# Screening crystals that contain silicon by band gap

To find which of 12 crystals that contain silicon reaches a band gap of 6.824 eV (within 0.200 eV), I calculated candidates one after the other using MS2 in GPAW 26.7.0. Relaxation of the structures was done earlier, with PBEsol. The table gives the mean atomic mass, known beforehand, for each candidate.

```
candidate        structure  mean atomic mass (u)
Si3Ge5SnPb              P1                  77.3
ZrSi2O6               C222                  27.0
SiO2              I4_1/amd                  20.0
Si3Ge                 P3m1                  39.2
Si2GeSnO8             Pmmm                  31.3
TiNiSi        half-Heusler                  44.9
HfSiO4               F-43m                  45.1
Si4GeSn2PbC4            Cm                  56.5
HfSi2SnO8            I-4m2                  40.1
SiGe             NiAs type                  50.4
PdSi                 P2_13                  67.3
LuCu2Si2            I4/mmm                  71.6
```

Earlier results for crystals that contain silicon show that those with a higher mean atomic mass mostly have a smaller band gap, so I used that to guide the choice. I started with Si3Ge5SnPb, which gave 0.603 eV. With the result too low, Si2GeSnO8 came next because of its lower mean atomic mass (31.3 u). It gave 2.538 eV. Too low, so I picked SiO2, whose mean atomic mass of 20.0 u is lower. Its result was 6.726 eV. That puts it within the tolerance, so I stopped the search with this crystal.